Calculations with SevenNet-0 in SevenNet 0.13.0 search 10 crystals of space group P4mm that contain nickel for a minimum optical phonon frequency of 102.2 cm⁻¹, within 3.0 cm⁻¹. One candidate is calculated at a time.

Earlier calculations provide the volume per atom of all candidates. They are collected in the table below.

```
candidate   volume per atom (Å³)
Mn3Ni2Pt3                   13.5
Mn2Ni3Pt3                   13.1
Mn2Co3Ni3                   11.2
MnFeNi9Pt                   11.4
Al3CoNiRu                   12.5
FeCo2Ni                     10.8
Al5Ni3CuRu                  12.7
Al5Ni3CuRh                  12.6
CoNiSiGe                    12.3
Co2Ni3Pt3                   12.8
```

The search was guided by earlier results for crystals of space group P4mm that contain nickel. In these, the minimum optical phonon frequency is mostly lower where the volume per atom is larger.

The first calculation, for Mn3Ni2Pt3, gives 49.4 cm⁻¹.

The result is below the target. So the next candidate has a smaller volume per atom: CoNiSiGe, at 12.3 Å³. It gives 132.7 cm⁻¹.

The last two results define a straight line. It reaches the target near a volume per atom of 12.7 Å³. Al5Ni3CuRu, with 12.7 Å³, is closest. It yields 54.5 cm⁻¹.

From the last two results, a linear estimate gives a volume per atom of about 12.5 Å³. The next candidate is Al3CoNiRu, with 12.5 Å³. It gives 101.6 cm⁻¹.

This crystal is the one sought. The search needed four runs in total.